Calculations with r2SCAN in VASP 6.6.1 are used to establish the share of Sn replaced by Si that gives Sn4Se7S (C2) a formation energy of -0.4769 eV/atom, to within 0.0070 eV/atom. Only the settings 0, 25, 50, 75 and 100 % can be used for runs.

The initial run is carried out at 25 % and gives -0.4234 eV/atom. This is too high. Since one run does not show which direction to take, a second run is made at 50 %, giving -0.4756 eV/atom. Agreement with the target within the tolerance is reached, and the search is closed, two runs having been made.